Control of the strain normal to the plane of Mg2GeSnO6 (Cm) by way of the biaxial strain in the (100) plane

At which biaxial strain in the (100) plane does the strain normal to the plane of Mg2GeSnO6 (Cm) reach 0.8 %, within 0.2 %? Calculations with PBEsol in VASP 6.6.1 are used to find out. The accessible settings are limited to -1.6, -0.8, +0.8 and +1.6 %.

The first run, at +0.8 %, gives -0.8 %. The current result is too low, and a crystal that is stretched in a plane usually gets thinner across it. This points to -1.6 % as the next setting. The run there gives 1.7 %. By a linear estimate from the two most recent runs, the target lies at about -0.74 %. At -0.8 %, the nearest available setting, the result is 0.9 %. The search ends here, after three runs. The result is within the tolerance.